Which of these 14 films with (100) faces has an ionisation energy of 8.814 eV, within 0.200 eV? I calculated the ionisation energy with PBEsol+D3(BJ) in GPAW 26.7.0, one candidate at a time. All structures come from an earlier relaxation with PBE.

The table below gives the band gap of each candidate, taken from earlier calculations.

| candidate | crystal structure | film | band gap (eV) |
|---|---|---|---|
| MgZnF4(100) | P-42_1m | 9.5 Å | 4.467 |
| Rb2SnO2(100) | P2_12_12_1 | 11.8 Å | 1.921 |
| AlGa2As3(100) | Imm2 | 6.1 Å | 0.329 |
| Te5Se(100) | P2 | 11.6 Å | 0.307 |
| Al2Ga3As3P2(100) | Imm2 | 6.0 Å | 0.373 |
| SiO2(100) | – | 8 Å, O at the surface | 4.566 |
| Al2CO(100) | Ima2 | 7.9 Å | 0.234 |
| SnO2(100) | Pbcn | 9.6 Å | 1.024 |
| BiSbSe3(100) | Pnma | 17.4 Å | 0.887 |
| MgO(100) | P4_2/mnm | 13.9 Å | 2.905 |
| Ga3As2N(100) | Imm2 | 7.6 Å | 1.170 |
| Al4GaP5(100) | I-4 | 17.4 Å | 0.893 |
| SiGeO4(100) | Cmmm | 12.3 Å | 2.358 |
| Cd3TeSeS(100) | Imm2 | 6.6 Å | 1.239 |

I chose the next candidate using a trend from earlier results for films with (100) faces: where the band gap is larger, the ionisation energy is mostly higher as well. First candidate: SnO2(100), with 7.958 eV. That is too low, so next is a crystal with a larger band gap: Rb2SnO2(100), with 1.921 eV. It gives 2.821 eV. For Rb2SnO2(100) the value went the wrong way despite its band gap. The rule of thumb does not hold every time, and I carried on. Since the result is below the target, I picked SiO2(100), with a larger band gap of 4.566 eV. Its result is 8.646 eV. That matches the target of 8.814 eV within the tolerance, so this crystal is the one, found after three runs.